# Required strain along [0001] under uniaxial stress for a target density in Li4Mg2SnPb (R-3m)

Task: find the strain along [0001] under uniaxial stress at which the density of Li4Mg2SnPb (R-3m) reaches 4.35 g/cm³, within 0.01 g/cm³. Calculations use r2SCAN in VASP. Runs are possible at -3, -1.5, 0, +1.5 and +3 % only.

At 0 %, the first calculation gives 4.40 g/cm³. The value so far is too high. Since stretching a crystal usually lowers its density, the next setting is +1.5 %. It gives 4.34 g/cm³. That meets the target of 4.35 g/cm³ within the tolerance. No further runs are needed. An exact 4.35 g/cm³ would fall near +1.25 %, interpolated between runs.